**Selection of a crystal by formation energy from crystals that contain vanadium**

This search runs through 14 crystals that contain vanadium one at a time, calculating the formation energy with PBEsol in Quantum ESPRESSO, until one gives -1.376 eV/atom within 0.070 eV/atom.

From earlier calculations, the volume per atom is known for each candidate. The values are:

| candidate | structure | volume per atom (Å³) |
|---|---|---|
| Ta2VN3 | R32 | 9.947 |
| Li7VO6 | R3 | 8.473 |
| VCr3Si4 | R3 | 12.041 |
| NbVC | P3m1 | 12.231 |
| Nb5VN6 | P-6 | 10.860 |
| Ta2VRu3Si3 | Amm2 | 14.048 |
| V2IrRuO6 | R3 | 10.013 |
| NbVN2 | P321 | 10.211 |
| TaNbVC2N | Pm | 10.848 |
| V2AlC | R3m | 11.691 |
| VGaPt2 | Heusler | 14.568 |
| HfV2WO8 | Pmmm | 10.862 |
| Ti2NbVCr2N6 | P-3m1 | 9.095 |
| ZrVC2 | P4/mmm | 10.814 |

Among crystals that contain vanadium, a larger volume per atom has mostly gone with a higher formation energy in earlier results. The search uses this as a guide.

The first candidate is Ta2VRu3Si3. Its formation energy comes out as -0.616 eV/atom. The value is too high. The candidate VCr3Si4 has a smaller volume per atom, 12.041 Å³, and its result is -0.404 eV/atom. The result for VCr3Si4 moved away from the target, against the rule of thumb. The volume per atom alone does not decide the outcome. The search continues. Since the value is above the target, the search moves to a smaller volume per atom. Ta2VN3, at 9.947 Å³, yields -1.356 eV/atom. This matches -1.376 eV/atom within the tolerance. The search ends here.